Exercise: setting the mean nearest-neighbour distance of Co2Ir (P3m1) by changing the biaxial strain in the (0001) plane

At which biaxial strain in the (0001) plane does the mean nearest-neighbour distance of Co2Ir (P3m1) reach 2.515 Å, within 0.002 Å? We answer this with PET-OMat-S calculations in UPET 0.3.1. The settings you can choose from are -3, -2, -1 and 0 %, and nothing in between can be run.

The first run, at 0 %, gives 2.525 Å. So far the value is too high. Since stretching a crystal usually moves its atoms apart, the next run uses −1 %, which gives 2.524 Å. That moved toward the target, but not far enough. The next run is further on, at −2 %, and gives 2.520 Å. The linear estimate from the last two runs is about −3.2 %. Of the available settings, −3 % is nearest. It gives 2.508 Å. No setting reaches the target. The neighbouring settings −3 % and −2 % give results on either side of 2.515 Å, but neither is within the tolerance. The closest is −2 %, with 2.520 Å. A straight line between the two results reaches 2.515 Å at about −2.4 %.